### Thickness of a film with (11-20) faces as a means of setting the minimum direct gap of MgZn2CdS4 (P3m1)

The aim is to determine the thickness of a film with (11-20) faces for which MgZn2CdS4 (P3m1) attains a minimum direct gap of 2.410 eV, within a tolerance of 0.030 eV. The calculations are carried out in GPAW 26.7.0 with PBE. Calculations are available only at the following settings: 4, 6, 7.9 and 9.9 Å.

The search begins at 4 Å, where the result is 2.864 eV. At the extreme setting used first, the value was too high. This leaves only the settings on one side to be tried. The run at 6 Å gives 2.488 eV. Since the value approached the target without reaching it, the next setting, 7.9 Å, lies further in the same direction. The result is 2.394 eV. This value meets the target of 2.410 eV within the tolerance, which concludes the search.